The question is at which thickness of a film with (100) faces the minimum direct gap of PbO2 (rutile) reaches 0.97 eV, within 0.04 eV. Calculations with r2SCAN in VASP 6.6.1 provide the answer. Only the settings 5, 7.5, 10 and 12.5 Å can be examined, as the runs are restricted to these values.

The first calculation, at 5 Å, gives 1.21 eV. With the first run placed at one end of the range of settings and its result too high, the remaining candidates all lay on one side, and the following run, at 10 Å, gave 0.69 eV. With the target enclosed by the runs at 5 Å and 10 Å, the search continues at 7.5 Å, where the value is 0.95 eV. That result falls within the tolerance, which brought the search to an end.

The complete series of runs, in the order in which it was carried out, is given in the following table.

\begin{tabular}{lr}
\hline
thickness (Å) & minimum direct gap (eV) \\
\hline
5 & 1.21 \\
10 & 0.69 \\
7.5 & 0.95 \\
\hline
\end{tabular}